### The strain normal to the plane of NbVO4 (Cmmm) as a function of biaxial strain in the (100) plane

For NbVO4 (Cmmm), we seek the biaxial strain in the (100) plane at which the strain normal to the plane comes to 0.351 % within 0.030 %, using PBE calculations in VASP. Calculations are available only at -1, -0.5, +0.5 and +1 %, so the answer must be chosen from these settings.

The first run, at -0.5 %, gives 0.171 %. It is known that a crystal that is stretched in a plane usually gets thinner across it. The present value is too low, so the search moves to -1 % and obtains 0.344 %. The target of 0.351 % is thereby reached within the tolerance, after two runs in total.